This search covers 11 crystals of space group P4mm and targets a maximum zone-centre phonon frequency without LO shift of 314.30 cm⁻¹ within 20.00 cm⁻¹. The maximum zone-centre phonon frequency without LO shift is calculated for each candidate in turn, with PBE in VASP 6.6.1.

The candidates and their known mean atomic mass are as follows.

| candidate | mean atomic mass (u) |
|---|---|
| ZrSnPb2O6 | 72.0 |
| Mg2ZnCdS4 | 44.3 |
| Hf2Si2PCl | 79.9 |
| CsNaHI | 71.0 |
| NaYInAg | 83.6 |
| TiAlIrRu | 92.0 |
| Mg2ZnCdSe4 | 67.8 |
| Sr2TiSnO6 | 43.8 |
| SrHfSb2Se2 | 111.3 |
| Mg2ZnCdO4 | 36.3 |
| NaTi2BiO6 | 42.4 |

Earlier results for crystals of space group P4mm show that those with a higher mean atomic mass mostly have a lower maximum zone-centre phonon frequency without LO shift, which guides our choice among them. The first result, for Mg2ZnCdO4, is 555.19 cm⁻¹. The result is above the target. Next is Mg2ZnCdSe4, with a higher mean atomic mass of 67.8 u, giving 232.28 cm⁻¹. Since the value falls short, we try Sr2TiSnO6, whose mean atomic mass is lower at 43.8 u. It gives 763.58 cm⁻¹. To bring the value down, the search moves to a higher mean atomic mass and takes Mg2ZnCdS4 (44.3 u), which gives 301.26 cm⁻¹. That matches the target of 314.30 cm⁻¹, so this is the crystal sought.